The question is at which share of Te replaced by Se the bulk modulus of HgTe (zinc blende) reaches 42.3 GPa, within 0.5 GPa. I answer it with PBEsol calculations in the unnamed plane-wave code. The settings open to me are 0, 25, 50, 75 and 100 %. Nothing in between can be run.

My first setting was 75 %, which gives 48.6 GPa. The value is above the target. With only one point I cannot tell which way to move, so I ran a second calculation at 100 %, which gives 51.6 GPa. A straight line through the last two runs reaches the target at about 22 %. The nearest available setting is 25 %, which gives 44.0 GPa. A linear estimate from the last two points puts the target near 8 %. I ran the closest setting, 0 %, and got 42.1 GPa. The result is within tolerance of the target, so no further runs are needed. Total: four runs.

For reference, I have collected all runs in the table that follows, in the order in which they were made.

| share replaced (%) | bulk modulus (GPa) |
|---|---|
| 75 | 48.6 |
| 100 | 51.6 |
| 25 | 44.0 |
| 0 | 42.1 |